Search over biaxial strain in its plane for a set minimum direct gap of Hf2TiS6 (single layer)

Target: a minimum direct gap of 0.59 eV for Hf2TiS6 (single layer), within 0.01 eV. To get there, the biaxial strain in its plane is changed and each run is calculated in CP2K with PBE. The available settings are -1.5, -0.75, 0, +0.75 and +1.5 %, and no others can be run.

Run 1, at -1.5 %, yields 0.53 eV. Too low on the first run, which already used an extreme setting. The remaining choices all lie on one side. Trying -0.75 %: 0.59 eV. Target reached, and the search ends after two runs.